Exercise: search 12 crystals that contain barium for a Young's modulus of 248.61 GPa. The tolerance is 9.00 GPa. We calculate one candidate at a time with PBE in VASP. We already know the mean nearest-neighbour distance for every candidate from earlier calculations. They are collected in the following table.

| candidate | mean nearest-neighbour distance (Å) |
|---|---|
| BaPbO2 (P4/mmm) | 2.7027 |
| Ba2NbAlO6 (P4/mmm) | 2.1522 |
| BaPb3Se4 (Pm-3m) | 3.1702 |
| BaSr3F8 (Pm-3m) | 2.5670 |
| Ba3PbSe4 (Pm-3m) | 3.2799 |
| BaSrCl2F2 (Imma) | 2.7681 |
| BaHfAl2O6 (P4/mmm) | 2.0083 |
| Ba2Te3 (I4_1md) | 3.1964 |
| Ba2TaAlO6 (P4/mmm) | 2.1535 |
| BaSrF4 (R-3m) | 2.5741 |
| Ba2Ta2O7 (Fd-3m) | 2.1285 |
| BaMgTe4 (P2_1/c) | 2.9653 |

Earlier results for crystals that contain barium show a trend. Those with a larger mean nearest-neighbour distance mostly have a lower Young's modulus. We use this to guide the choice. A first calculation for Ba2Te3 yields a Young's modulus of 24.39 GPa. That value is too low. A smaller mean nearest-neighbour distance should help, so we try Ba2TaAlO6 (2.1535 Å). The result is 254.24 GPa. The value matches the target within the tolerance. This crystal is the one sought, found after two runs.